Effect of pressure on the mean nearest-neighbour distance of Ge (P6_3/mmc)

Target: a mean nearest-neighbour distance of 2.421 Å for Ge (P6_3/mmc), within 0.003 Å. Setting varied: pressure. Method: Tersoff in LAMMPS 22 Jul 2025. Keep in mind that the calculations are available at 0, 1.5, 3 and 6 GPa and at no other settings.

A first calculation at 0 GPa returns 2.449 Å. At this point the result is too high. It is known that pressure usually brings the atoms closer together. Following that, the next run uses 1.5 GPa, and the value there is 2.434 Å.

A straight line through the last two runs reaches the target at about 2.8 GPa. The nearest available setting is 3 GPa, which gives 2.420 Å. That meets the target within the tolerance, which ends the search after three runs.